**Screening of crystals of space group I4_1/amd for a given volume per atom**

Candidates are taken from 12 crystals of space group I4_1/amd and calculated one by one with SIESTA at the optB88-vdW level, until one has a volume per atom within 0.2 Å³ of 10.7 Å³. Mean atomic mass is already known for each candidate:

```
candidate  mean atomic mass (u)
BaCu2O2                      59
YVO4                         34
NaLuO2                       57
BiVO4                        54
ScPO4                        23
HfO2                         70
ZnCdO2                       52
ZrSiO4                       31
ScVO4                        27
TiO2                         27
ScAsO4                       31
IrO2                         75
```

Earlier results for crystals of space group I4_1/amd show that those with a higher mean atomic mass mostly have a larger volume per atom. This guides the choice of candidates.

1. For NaLuO2, the first candidate, the calculation gives 13.0 Å³.
2. This is too high, so a crystal with a lower mean atomic mass is next: YVO4, with 34 u. It gives 13.5 Å³.
3. For YVO4, the deviation from the target increased despite the trend in mean atomic mass. The rule of thumb does not hold in every case. Since the value is above the target, ScPO4 is chosen for its lower mean atomic mass (23 u). Result: 10.6 Å³.

This crystal fits the search, which ends after three runs.